The task: find, among 11 crystals that contain magnesium, a crystal whose elastic constant C11 equals 64 GPa to within 10 GPa. PBEsol calculations in VASP handle one candidate at a time.

From earlier calculations we already know the volume per atom of every candidate. The table collects these values.

```
candidate                  volume per atom (Å³)
Mg2ZnCdTe4 (P-4m2)                         32.2
MgTiNi2Bi2 (R3m)                           18.7
Mg5Zn2O7 (R-3m)                             9.5
CaMgS2 (R-3m)                              19.8
MgTaO3 (cubic perovskite)                  12.5
MgPt (WC type)                             15.8
MgSe (zinc blende)                         26.2
Mg2AsCl (P3m1)                             22.9
MgCd3Se3S (R3m)                            26.8
MgZnO2 (R-3m)                               9.5
CsMg4As2P (P4/mmm)                         25.7
```

Among crystals that contain magnesium, a larger volume per atom mostly goes with a lower elastic constant C11, according to earlier results. This guides our choice of candidates.

1. The search begins with Mg5Zn2O7 and obtains 322 GPa.
2. That is too high, so we take a crystal with a larger volume per atom: CsMg4As2P, with 25.7 Å³. It gives 83 GPa.
3. A linear estimate from the last two results suggests a volume per atom of roughly 27.0 Å³. The closest remaining candidate is MgCd3Se3S (26.8 Å³), which yields 79 GPa.
4. We need a larger volume per atom and take Mg2ZnCdTe4, with 32.2 Å³. It returns 64 GPa.

That matches the target 64 GPa within the tolerance, and the search stops at this crystal after four runs.